Here 9 crystals that contain iodine are screened for a minimum direct gap of 0.900 eV, within 0.090 eV. The minimum direct gap of each candidate is computed separately with PBEsol in FLEUR. Before these calculations, all structures were relaxed with r2SCAN.

The mean atomic mass of each candidate is already known and listed below.

```
candidate	mean atomic mass (u)
CsPbIBr2 (P4/mmm)	125
KICl2 (R-3m)	59
CsPbICl2 (P4/mmm)	108
RbI (rock salt)	106
LaI3 (Fm-3m)	130
TlGeI3 (R3m)	132
CsIO3 (R3m)	62
RbPbI2Br (Pmmm)	125
NaI (rock salt)	75
```

Among crystals that contain iodine, a higher mean atomic mass mostly goes with a smaller minimum direct gap, as earlier results show. The search uses this to choose the next candidate.

The search starts with CsPbIBr2, which gives 1.375 eV.

Since the result lies above the target, a crystal with a higher mean atomic mass is taken next: TlGeI3, at 132 u, which gives 0.938 eV.

This crystal is therefore the one that was sought.